## Ionisation energy of films with (11-20) faces that contain arsenic and selection of a candidate

A crystal with an ionisation energy of 4.827 eV, within a tolerance of 0.020 eV, is sought among 11 films with (11-20) faces that contain arsenic. Calculations are performed one crystal at a time, with PBE+D3(BJ) in VASP 6.6.1. The crystal structures used here had previously been relaxed with PBEsol. For each candidate, the band gap has been obtained in earlier calculations. These values are listed here.

```
candidate          crystal structure    film  band gap (eV)
Al2BiAs(11-20)                   R3m   4.2 Å           1.50
Ga2SbAs(11-20)                   R3m   8.3 Å           0.76
Ga3SbAs2(11-20)                 P3m1   6.2 Å           0.15
GaInAs2(11-20)                   R3m   8.3 Å           1.04
GaInSbAs(11-20)                  R3m   4.3 Å           1.22
CaAlAs(11-20)                   P3m1   9.9 Å           0.33
BeGeAs2(11-20)                   R3m   3.8 Å           0.90
Ga2InSb2As(11-20)               P3m1   4.3 Å           1.12
ZnSnSbAs(11-20)                  R3m  10.6 Å           0.37
GaBSbAs(11-20)                   R3m   7.7 Å           0.56
Ga5As3P2(11-20)                  R3m   7.9 Å           1.05
```

Earlier results for films with (11-20) faces that contain arsenic show that those with a larger band gap mostly have a higher ionisation energy. This is used to guide the choice of candidates.

Starting with ZnSnSbAs(11-20), a value of 4.799 eV was obtained. As the last result is too low, GaBSbAs(11-20), with a larger band gap (0.56 eV), was calculated next and gave 4.832 eV. With this result inside the tolerance, the search among the crystals was concluded after two runs.